**Density across crystals that contain tin: a targeted search**

Target: a density of 6.036 g/cm³ ± 0.100 g/cm³. Candidates: 10 crystals that contain tin. Method: PBE+D3(BJ), VASP, one candidate per run. Already available for all candidates is the mean atomic mass, tabulated below.

| candidate | structure | mean atomic mass (u) |
|---|---|---|
| Zn2CdSnO4 | Imm2 | 53.23 |
| NbSn2Se3S3 | P3m1 | 73.71 |
| CuSn2 | I4/mmm | 100.32 |
| HfSnSe4 | C2/m | 102.18 |
| NbSn2SeS5 | P3m1 | 63.29 |
| GeSnTeSe3 | P3m1 | 92.64 |
| SnNCl | P3m1 | 56.06 |
| PtSnTe2S2 | P3m1 | 105.52 |
| HfSnCl8 | P-1 | 58.08 |
| ZrHf2SnSe8 | P2/m | 99.89 |

Earlier results for crystals that contain tin show that those with a higher mean atomic mass mostly have a higher density. This guides the choice of candidates. Candidate 1: ZrHf2SnSe8. Result: 6.709 g/cm³. The result exceeds the target. The next candidate therefore has a lower mean atomic mass: GeSnTeSe3 (92.64 u), which gives 6.101 g/cm³. The result matches the target of 6.036 g/cm³, so this crystal is the one looked for, found after two runs.